Here we search for one setting. What share of Te replaced by Se brings the bulk modulus of CdTe (zinc blende) to 41 GPa? We accept any result within 1 GPa. The runs use VASP with PBEsol. Keep in mind that we cannot pick any setting we like. Runs exist for 0, 25, 50, 75 and 100 % and nothing else.

We begin with a run at 25 %. It returns 44 GPa. We are too high, and one point says nothing about the slope. Next we run at 75 %, and get 49 GPa. That moved us away from the target. We turn around and try 0 %. The result is 41 GPa. This is within the tolerance, and the search ends. In total we made three runs.